Which of 10 crystals of space group P-6m2 has a maximum zone-centre phonon frequency without LO shift of 647.2 cm⁻¹, within 20.0 cm⁻¹? The maximum zone-centre phonon frequency without LO shift is calculated with r2SCAN in the unnamed plane-wave code, one candidate at a time.

Here is the mean atomic mass of every candidate, which is known beforehand.

| candidate | mean atomic mass (u) |
|---|---|
| RuMo3N4 | 56 |
| TiAl2Rh | 51 |
| CaLiPb | 85 |
| RhRu3 | 102 |
| TiNbAlC | 45 |
| KSrCO3F | 29 |
| ZrNb3N4 | 53 |
| InCu2Sb | 91 |
| Ta2NbCN2 | 82 |
| RbSr2AsBr2 | 83 |

For crystals of space group P-6m2, earlier data suggest the mean atomic mass and the maximum zone-centre phonon frequency without LO shift mostly move in opposite directions: a higher mean atomic mass usually means a lower maximum zone-centre phonon frequency without LO shift. This steers the search. Candidate one is CaLiPb, and it gives 337.1 cm⁻¹. Below target. Next is RuMo3N4, chosen for its lower mean atomic mass (56 u), and it gives 602.6 cm⁻¹. A straight line through the last two results puts the target at a mean atomic mass of about 51 u. Of the crystals left, TiAl2Rh comes nearest, at 51 u, and gives 347.9 cm⁻¹. The value for TiAl2Rh drifted away from the target despite its mean atomic mass. So mean atomic mass is not all that matters, and the search carries on. Since the value falls short, we turn to KSrCO3F, with a lower mean atomic mass of 29 u. The result is 1441.6 cm⁻¹. The last two results, taken on a straight line, suggest a mean atomic mass of roughly 45 u. Nearest to that among the rest is TiNbAlC (45 u), giving 643.7 cm⁻¹. That matches 647.2 cm⁻¹ closely enough, so this crystal is the one.